For Ti2SiPbO8 (P3m1), I need the pressure that brings the minimum direct gap to 1.83 eV, within 0.02 eV. The runs use PBEsol in Quantum ESPRESSO. Only 0, 1, 2, 3 and 4 GPa can be computed, so I stay with those.

At 1 GPa the result is 1.72 eV. Below the target. To find the direction, I add a run at 2 GPa. It gives 1.83 eV. This is close enough to 1.83 eV. The search ends after two runs.